Searching among crystals that contain oxygen for a given band gap

One of 11 crystals that contain oxygen is wanted whose band gap is 6.10 eV within 0.20 eV. The band gap comes from r2SCAN+SOC runs in the unnamed plane-wave code, one crystal per run. Geometries come from an earlier relaxation with r2SCAN.

For all candidates, the mean atomic mass is known in advance:

```
candidate  structure  mean atomic mass (u)
La2YO2        I4/mmm                  79.7
TiWO4          I-4m2                  49.3
Sr3Sn2O7      I4/mmm                  51.0
CoPtO2          R-3m                  71.5
MgZn2O3       Cmc2_1                  33.8
Al2O3         Pna2_1                  20.4
WO3          P-42_1m                  58.0
Ba2IrO4       I4/mmm                  75.8
La2Ti2O7      Cmc2_1                  44.1
ReMoO6        P4/nmm                  47.3
Lu2Si2O7        C2/m                  47.1
```

In earlier results for crystals that contain oxygen, mean atomic masses and band gaps mostly move in opposite directions: a higher mean atomic mass, a smaller band gap. The selection follows this trend.

Starting with ReMoO6, the band gap comes out at 0.00 eV. Since that is too low, Al2O3, with a lower mean atomic mass of 20.4 u, is next. Result: 5.99 eV. The crystal fits the target 6.10 eV. The search is finished.